Aim of this experiment: find the pressure that brings the mean nearest-neighbour distance of AgAuPdBi (R-3m) to 2.836 Å (tolerance 0.006 Å). Method: PET-MAD-S 1.6, as implemented in UPET 0.3.1. For this question, only the settings 0, 5, 10 and 20 GPa are open to us in the runs.

At 0 GPa, the first calculation gives 2.913 Å. Known from physics: pressure usually brings the atoms closer together. With the current value too high, the search moves to 5 GPa and obtains 2.871 Å. The last two runs, joined by a straight line, point to roughly 9.2 GPa. At 10 GPa, the nearest setting available, the result is 2.837 Å. This lies within the tolerance around the target of 2.836 Å, so the search ends after three runs.